**Finding the right biaxial strain in the (0001) plane for the Fermi velocity of GaInAsN (P3m1)**

Which biaxial strain in the (0001) plane puts the Fermi velocity of GaInAsN (P3m1) at 3.847 ×10⁵ m/s, allowing 0.030 ×10⁵ m/s either way? Runs with PBEsol in VASP 6.6.1 provide the answer. The calculations could be run only at 0, +0.8, +1.6 and +2.4 %.

We start at 0 %. The result is 4.520 ×10⁵ m/s.

The first result, from an end of the range, was too high. All remaining settings lie on one side of it. The next choice is +1.6 %. That run returns 4.054 ×10⁵ m/s.

A straight line through the last two runs reaches the target at about +2.31 %. The nearest available setting is +2.4 %, which gives 3.855 ×10⁵ m/s.

It lies within the tolerance of the target. No further run is needed.